### Screening films that contain aluminium by work function

Which of 9 films that contain aluminium gives a work function of 4.731 eV? We accept results within 0.030 eV. Calculations use PBEsol in GPAW, one candidate at a time.

Earlier calculations cover the mean nearest-neighbour distance of each candidate. The values are collected in this table.

| candidate | crystal structure | film | mean nearest-neighbour distance (Å) |
|---|---|---|---|
| AlCoRu(001) | Cmcm | 6.4 Å | 2.44 |
| AlFeCoNi(110) | P4mm | 6.1 Å | 2.39 |
| AlNi(11-20) | R-3m | 6.8 Å | 2.43 |
| Al2CuRh(110) | P4/mmm | 6.3 Å | 2.54 |
| AlGa2Sb3(100) | Imm2 | 6.5 Å | 2.65 |
| Al2GaAs3(001) | Immm | 11.2 Å | 2.54 |
| NbAl6W(010) | C2/m | 9.7 Å | 2.66 |
| Zn2Al2Sn(010) | – | 14 Å, Sn at the surface | 2.75 |
| LuAl3(0001) | P6_3/mmc | 9.2 Å | 2.83 |

In earlier results for films that contain aluminium, candidates whose mean nearest-neighbour distance is larger mostly have a work function that is smaller. We rely on this when choosing.

1. We start with NbAl6W(010). The result is 4.441 eV.
2. Below target. The next choice is Al2CuRh(110), with a smaller mean nearest-neighbour distance of 2.54 Å. Its result is 4.745 eV.

The result is close enough to the target. So this crystal is the one we wanted.